The goal is a mean nearest-neighbour distance of 2.8494 Å for ZnPbTeS (P4/mmm), within 0.0010 Å, by adjusting the pressure. The runs below were done with r2SCAN in GPAW. Runs can be set up at 0, 0.5, 1 and 1.5 GPa, but not at any setting other than these.

At 0 GPa the result is 2.8651 Å.

The value so far is too high. Since pressure usually brings the atoms closer together, the next setting to try is 1 GPa, which gives 2.8528 Å.

A linear estimate based on the last two runs suggests 1.28 GPa. The closest setting is 1.5 GPa, and the calculation there gives 2.8470 Å.

The neighbouring settings 1 GPa and 1.5 GPa give results on either side of 2.8494 Å, but both miss the tolerance, and there is nothing in between to try. The better of the two is 1.5 GPa, with 2.8470 Å. Linear interpolation between them suggests the target would be reached at about 1.29 GPa.